# Required thickness of a film with (110) faces for a target band gap in HgTe (zinc blende)

Task: find the thickness of a film with (110) faces at which the band gap of HgTe (zinc blende) reaches 0.34 eV, within 0.02 eV. Calculations use PBE in Quantum ESPRESSO 7.5. We can run at 7.1, 9.4, 11.8 and 14.1 Å and at no other setting.

We begin at 7.1 Å and get 0.69 eV. The first run used a setting at the end of the range. Its result was too high. Only settings on one side remain. The next run uses 9.4 Å. It gives 0.65 eV. The last step went the right way but not far enough. Next is 11.8 Å, further on. It gives 0.34 eV. This is within the tolerance. The search ends after three runs.